The target is a lattice parameter c of 5.7994 Å ± 0.0010 Å for ZrMoN2 (P-3m1). The pressure is varied, and each setting is evaluated with PBEsol in VASP. Runs can be carried out at 0, 2.5, 5 and 7.5 GPa and at no other settings.

The first run, at 0 GPa, gave 5.8094 Å. It is known that pressure usually shortens the lattice parameters. Because the current value is too high, 5 GPa was chosen next, and it yielded 5.7902 Å. A straight line through the last two runs reaches the target at about 2.6 GPa. The nearest available setting, 2.5 GPa, gave 5.8000 Å. This is within the tolerance of the target, and the search was ended after three runs.